**Search among films that contain tellurium for a crystal with a given ionisation energy**

The aim is to find, among 12 films that contain tellurium, a crystal whose ionisation energy is within 0.04 eV of 5.56 eV. Each candidate is calculated in turn with r2SCAN in the unnamed code.

The mean nearest-neighbour distance of each candidate, known from earlier calculations, is listed below.

```
candidate	crystal structure	film	mean nearest-neighbour distance (Å)
GeSn4Te4Se(11-20)	R3m	8.7 Å	2.85
Zn5Te3S2(11-20)	R3m	8.2 Å	2.41
ZnCdTe2(010)	Cm	11.1 Å	2.67
Sc2Ge2Te4Se(010)	Cm	8.6 Å	2.70
Mg2Zn3TeSe4(11-20)	R3m	6.2 Å	2.46
Hg2Pb3Te5(11-20)	–	11 Å, Hg at the surface	3.02
HfTe2(001)	Fd-3m	5.6 Å	2.77
GeSnSb2Te5(010)	Cm	12.4 Å	2.81
MgZn2Hg2Te5(100)	I-4m2	8.9 Å	2.68
LiGaTe2(11-20)	–	11 Å, Te at the surface	2.58
Cd2Hg3Te3Se2(010)	Cm	6.9 Å	2.68
Zn4HgTe2Se3(11-20)	R3m	8.3 Å	2.49
```

Since earlier results for films that contain tellurium show that a larger mean nearest-neighbour distance mostly goes with a lower ionisation energy, the choice follows this trend. We start with Hg2Pb3Te5(11-20), whose ionisation energy comes out as 5.02 eV. Being too low, the result calls for a smaller mean nearest-neighbour distance. HfTe2(001), with 2.77 Å, gives 5.30 eV. The straight line through the last two results reaches the target near a mean nearest-neighbour distance of 2.54 Å. The nearest candidate left is LiGaTe2(11-20) (2.58 Å), with 5.43 eV. The value falls short of the target, so Zn4HgTe2Se3(11-20), with a smaller mean nearest-neighbour distance of 2.49 Å, comes next and gives 5.55 eV. This result is within tolerance of the target, so this is the crystal sought.